Goal: a formation energy of -1.66 eV/atom, within 0.10 eV/atom. Candidates: 10 crystals of space group Pnma. Method: PBEsol in VASP 6.6.1, one candidate per run.

The table below gives the known mean atomic mass of each candidate.

| candidate | mean atomic mass (u) |
|---|---|
| NiSn | 88.70 |
| NaMgF3 | 20.86 |
| Pd3P | 87.56 |
| CoNiSi | 48.57 |
| NiSi | 43.39 |
| NiGe | 65.66 |
| BaGaBO4 | 40.27 |
| CuAsS | 56.84 |
| SrZrO3 | 45.37 |
| Ni2P | 49.45 |

Earlier results for crystals of space group Pnma show that a higher mean atomic mass mostly goes with a higher formation energy. We use this to choose.

1. The calculation for NaMgF3 comes first. It gives a formation energy of -3.26 eV/atom.
2. Too low. Next is CoNiSi, whose mean atomic mass is higher (48.57 u). The result is -0.58 eV/atom.
3. From the last two results, a straight line points to a mean atomic mass near 37.40 u. BaGaBO4 is nearest among the rest, at 40.27 u. It gives -2.52 eV/atom.
4. A straight line through the last two results puts the target at a mean atomic mass of about 43.95 u. Of those left, NiSi comes nearest, with 43.39 u. It gives -0.59 eV/atom.

Answer: none. After four runs, the wanted mean atomic mass should fall between 40.27 u and 43.39 u. None of the remaining candidates has a mean atomic mass in that interval. The nearest result was BaGaBO4's, at -2.52 eV/atom.